Selection from crystals that contain phosphorus by minimum direct gap

Among 12 crystals that contain phosphorus, one with a minimum direct gap of 0.27 eV to within 0.06 eV was sought. Candidates were calculated one at a time with PBEsol+D3(BJ) in SIESTA. The table that follows gives the mean atomic mass of each candidate, known in advance.

| candidate | mean atomic mass (u) |
|---|---|
| AlInSbP (P-4m2) | 73.63 |
| AlGaInP3 (Cm) | 50.74 |
| Ga5As2P3 (I-4m2) | 59.14 |
| Al4GaAs3P2 (I-4m2) | 46.44 |
| Ga5As2P3 (R3m) | 59.14 |
| Ga7Sb4P3 (Imm2) | 76.29 |
| GaBP2 (P-4m2) | 35.62 |
| AlInP2 (R3m) | 50.94 |
| Al4Sb2AsP (Pm) | 57.17 |
| Ga3As2P (Imm2) | 65.00 |
| CaCd2P2 (P-3m1) | 65.37 |
| AlGa3P4 (I-42m) | 45.01 |

Earlier results for crystals that contain phosphorus show that those with a higher mean atomic mass mostly have a smaller minimum direct gap. This trend guided the choice of candidates.

To begin, Ga5As2P3 (R3m) is taken, giving a minimum direct gap of 1.24 eV. The value lies above the target. The search therefore moves to Ga7Sb4P3, whose mean atomic mass of 76.29 u is higher, and obtains 0.19 eV. A straight line through the last two results puts the target at a mean atomic mass of about 74.98 u. Of the remaining candidates, AlInSbP comes nearest (73.63 u) and gives 0.23 eV. Because this result lies within the tolerance, this crystal is the one sought, identified after three runs.